We search 14 films with (001) faces for an ionisation energy of 5.687 eV. The tolerance is 0.200 eV. Candidates are calculated one at a time with HSEsol in VASP. The crystal structures were relaxed beforehand with PBE.

The band gap of every candidate is known from earlier calculations. Here they are.

```
candidate       crystal structure                     film  band gap (eV)
ScInN2(001)                     –   9 Å, In at the surface           1.21
YScN2(001)                      –    9 Å, Y at the surface           1.00
TiO2(001)                P4_2/mnm                    7.4 Å           3.01
MgO(001)                    Pm-3n                    6.6 Å           1.61
BaMgAg2O4(001)                  –   9 Å, Mg at the surface           1.89
Ba2Sr3O5(001)                   –  13 Å, Ba at the surface           2.17
ZrTiO4(001)                  P2/c                    5.2 Å           4.66
Sr3Ca2O5(001)                   –  13 Å, Ca at the surface           4.05
SiO2(001)                       –    9 Å, O at the surface           5.20
MgGeO3(001)                  C2/c                   10.3 Å           3.75
ScN(001)                        –   9 Å, Sc at the surface           1.01
SiGeO4(001)                P2_1/c                    7.1 Å           4.87
Si(001)                   diamond          9.6 Å, H-capped           1.94
Sr3Mn2O5(001)                   –  13 Å, Mn at the surface           1.97
```

Earlier results for films with (001) faces show a trend. Those with a larger band gap mostly have a higher ionisation energy. We use this to guide the choice. We start with MgO(001). The result is 5.127 eV. Too low. The next choice is Si(001), whose band gap is larger, at 1.94 eV. Its result is 5.554 eV. This crystal is the one sought. The search took two runs.